### Candidates among crystals that contain chlorine for a specified band gap

I search 15 crystals that contain chlorine for a band gap of 1.4 eV ± 0.2 eV, calculating one candidate after another with PBE in GPAW.

Known formation energies from earlier calculations, one per candidate:

| candidate | structure | formation energy (eV/atom) |
|---|---|---|
| Cs2Pb2I3Cl3 | Pmmm | −1.3298 |
| Na2LiCu3Cl6 | P31m | −1.0980 |
| Zn2PCl | P-4m2 | −0.1933 |
| Cs2ZrWCl6 | P-3m1 | −1.3667 |
| K2WBr5Cl | I4mm | −1.1390 |
| Cs2WCl2F4 | P4/mmm | −1.7811 |
| CsSrI2Cl | Pm | −1.9741 |
| Sr2ClF3 | R3m | −3.5332 |
| Na4Br3Cl | Pm-3m | −1.6998 |
| CsRbSn4Br5Cl5 | P1 | −1.2401 |
| Na4Li2CdCl8 | I4/mmm | −1.6918 |
| RbAgCl2 | P-3m1 | −1.1574 |
| Ag4Au2BrCl5 | P3m1 | −0.2891 |
| Cs2GaAgCl6 | P-3m1 | −1.4109 |
| Li12IBr2Cl9 | C2/m | −1.7499 |

For crystals that contain chlorine, earlier results show formation energy and band gap mostly moving in opposite directions: a higher formation energy usually means a smaller band gap. I pick candidates accordingly.

My first run is for Na4Br3Cl. The band gap is 4.3 eV. Too high. I pick Ag4Au2BrCl5, with a higher formation energy of −0.2891 eV/atom, and get 0.0 eV. From a straight line through the two latest results, the target lies near a formation energy of −0.7484 eV/atom. Na2LiCu3Cl6, with −1.0980 eV/atom, is closest and gives 1.1 eV. A linear estimate places the target at about −1.3186 eV/atom in formation energy. Among the remaining crystals, Cs2Pb2I3Cl3 (−1.3298 eV/atom) is nearest. Its result is 1.3 eV. The result is close enough to 1.4 eV. I take this crystal as the answer.